The aim is to find the biaxial strain in the (001) plane at which the density of InSb (I-4m2) comes to 7.26 g/cm³, within 0.01 g/cm³, using PET-OMAD-S calculations in UPET. Calculations can be carried out only at the following settings: -1, -0.5, 0, +0.5 and +1 %.

The first run, at 0 %, gives 7.36 g/cm³. Physically, stretching a crystal usually lowers its density. The value so far being too high, the next run uses +0.5 % and produces 7.31 g/cm³. Using a straight line through the last two runs, the estimate is about +1.00 %. The nearest setting, +1 %, yields 7.26 g/cm³. This meets the target of 7.26 g/cm³ within the tolerance, and no further runs are needed after three runs.